Goal: a mean nearest-neighbour distance of 2.50 Å (within 0.01 Å) for FeNi2Pt (Pmma), reached by changing the biaxial strain in the (100) plane. Calculations were done with PET-OMat-S in UPET. Only the settings -1.5, 0, +1.5 and +3 % were available for the runs.

At +3 %, the first calculation gave 2.54 Å. Because stretching a crystal usually moves its atoms apart and the last result was too high, the next setting followed directly: 0 %. Its run gave 2.50 Å. It lay within the tolerance, and the search stopped there.